Target: a minimum direct gap of 1.196 eV, within 0.070 eV. Candidates: 9 crystals of three elements. Method: PBE+D2 in ABINIT, one candidate per run. Known beforehand for all candidates is the mean atomic mass, given here:

| candidate | mean atomic mass (u) |
|---|---|
| ZnCdTe2 (P-4m2) | 108.2 |
| MgCdTe2 (P-4m2) | 98.0 |
| GaAlP2 (P3m1) | 39.7 |
| GaAlN2 (P3m1) | 31.2 |
| Sc4GeTe7 (P-3m1) | 95.5 |
| MoTeSe (P6_3mc) | 100.8 |
| Na2HCl (R-3m) | 20.6 |
| TiSiC2 (P3m1) | 25.0 |
| GaAlAs2 (P3m1) | 61.6 |

Among crystals of three elements, a higher mean atomic mass has mostly gone with a smaller minimum direct gap in earlier results. The search uses this as a guide.

1. First, Na2HCl is calculated. Result: 4.289 eV.
2. This is too high, so the next candidate has a higher mean atomic mass: ZnCdTe2, with 108.2 u. It gives 0.908 eV.
3. By a linear estimate, the target corresponds to a mean atomic mass of about 100.7 u. Among the remaining crystals, MoTeSe at 100.8 u is closest. It gives 1.230 eV.

With this result inside the tolerance, the crystal is identified and the search is complete after three runs.